Calculations with PET-MAD-S 1.6 in UPET are used to find the share of P replaced by As that gives In4SbP3 (P-43m) a longitudinal speed of sound of 4.0 km/s, with a tolerance of 0.1 km/s. Runs are available at 0, 33.3, 66.7 and 100 % and at no intermediate or further settings.

The first calculation is done at 33.3 % and gives 4.2 km/s. Too high a value was obtained. With only one run the direction is unknown, so a second one is done at 66.7 %. It gives 4.0 km/s. This meets the target within the tolerance. The search stops here, with two runs made in total.